Which of these 13 crystals of three elements has a minimum direct gap of 2.65 eV, to within 0.10 eV? To find out, we calculate the minimum direct gap for one candidate at a time, using r2SCAN in GPAW. The atomic positions and cell shapes come from an earlier relaxation with PBEsol.

The following table gives the mean atomic mass of each candidate. These values are known before the search begins.

<table>
<tr><th>candidate</th><th>structure</th><th>mean atomic mass (u)</th></tr>
<tr><td>K4HBr3</td><td>P4/mmm</td><td>49.64</td></tr>
<tr><td>Al3As2P</td><td>P3m1</td><td>43.63</td></tr>
<tr><td>RbLiO</td><td>P4/nmm</td><td>36.14</td></tr>
<tr><td>MgZn5Se6</td><td>Pmm2</td><td>68.75</td></tr>
<tr><td>Al3InO6</td><td>Cm</td><td>29.18</td></tr>
<tr><td>FeSbO3</td><td>R3c</td><td>45.12</td></tr>
<tr><td>GePb2Se3</td><td>P-3m1</td><td>120.66</td></tr>
<tr><td>AlInP2</td><td>R3m</td><td>50.94</td></tr>
<tr><td>Al5GaSb6</td><td>P3m1</td><td>77.93</td></tr>
<tr><td>LiAsF6</td><td>R-3</td><td>24.48</td></tr>
<tr><td>Zn2PI</td><td>R3m</td><td>72.16</td></tr>
<tr><td>Cd6SeS5</td><td>P-3m1</td><td>76.14</td></tr>
<tr><td>Ba2ZnN2</td><td>I4/mmm</td><td>73.61</td></tr>
</table>

Let us use what is already known about crystals of three elements. For these crystals, earlier results show that a higher mean atomic mass mostly comes with a smaller minimum direct gap, and this helps us decide which candidate to try.

Our first choice is MgZn5Se6, and the calculation gives 2.10 eV.

Since the value is too low, a crystal with a lower mean atomic mass is chosen next. This is AlInP2, with 50.94 u, and it gives 2.14 eV.

Too low. So the next pick has a lower mean atomic mass. Al3As2P, with 43.63 u, gives 2.71 eV.

This time the result is 2.71 eV for Al3As2P, and that meets the target. In total we needed three runs.